# Finding a crystal with a set maximum zone-centre phonon frequency without LO shift among crystals of space group Imm2

Which of 9 crystals of space group Imm2 has a maximum zone-centre phonon frequency without LO shift of 189 cm⁻¹, within 10 cm⁻¹? To answer this, the maximum zone-centre phonon frequency without LO shift was calculated one candidate at a time using MACE-MPA-0 in MACE.

For each of the candidates, the volume per atom had already been calculated previously, and the values are listed below.

```
candidate   volume per atom (Å³)
La2AgSi2Pb                 25.46
AlB2Sb3                    21.59
RbLaPdO3                   16.42
Mn2PbTe2Se                 34.35
CrMo2CN2                    9.81
TaNb3P4                    15.49
GaB2P3                     13.98
ZrHfVN3                    11.20
Al2InSb3                   31.76
```

For crystals of space group Imm2, earlier results indicate that a larger volume per atom usually goes together with a lower maximum zone-centre phonon frequency without LO shift. This helped in deciding which candidate to try.

I started with CrMo2CN2, and its maximum zone-centre phonon frequency without LO shift comes out as 533 cm⁻¹. Because the last result is too high, La2AgSi2Pb was taken next, as its volume per atom of 25.46 Å³ is larger, and the calculation gives 300 cm⁻¹. A straight line through the last two results puts the target at a volume per atom of about 32.92 Å³. Of the remaining candidates, Al2InSb3 comes closest with 31.76 Å³, and it gives 286 cm⁻¹. As this is too high, a crystal with a larger volume per atom was needed, so Mn2PbTe2Se (volume per atom of 34.35 Å³) came next and gave 187 cm⁻¹. This is close enough to the target of 189 cm⁻¹, so this crystal is the one that was sought, found after four runs.